Search among crystals that contain gallium for a target longitudinal speed of sound

This search covers 9 crystals that contain gallium. It looks for a longitudinal speed of sound of 9.04 km/s, within 0.20 km/s. Each run is a WC calculation in GPAW for a single candidate.

Known mean atomic masses of the candidates:

| candidate | structure | mean atomic mass (u) |
|---|---|---|
| GaB3P4 | P-43m | 28 |
| AlGaTeSeS | Cc | 67 |
| Ga4As3P | Amm2 | 67 |
| AlGaB2As4 | P-42m | 52 |
| GaN | rock salt | 42 |
| LaAlGa | P-6m2 | 79 |
| GaAlSb2 | P-4m2 | 85 |
| GaBP2 | P-4m2 | 36 |
| GaAs | wurtzite | 72 |

Guide for the search: earlier results for crystals that contain gallium. In these, the longitudinal speed of sound is mostly lower where the mean atomic mass is higher.

The search starts with GaBP2. The calculated longitudinal speed of sound is 7.74 km/s. The last result is too low. A crystal with a lower mean atomic mass is next. This is GaB3P4, with a mean atomic mass of 28 u. It gives 9.09 km/s. This crystal is the one sought. The search ends after two runs.